For NbC (rock salt), the Drude plasma energy should reach 7.60 eV, within 0.01 eV. The biaxial strain in the (111) plane needed is found with r2SCAN in the unnamed plane-wave code. The choice is limited to -0.8, 0, +0.8 and +1.6 %, since runs are possible only there.

The first result, at -0.8 %, is 7.73 eV.

At the first setting, which lies at one end of those available, the value is too high. It follows that the next candidate is 0 %. This run gives 7.66 eV.

A linear estimate from the last two runs puts the target near +0.69 %. The closest available setting is +0.8 %, which gives 7.60 eV.

This meets the target of 7.60 eV within the tolerance after three runs.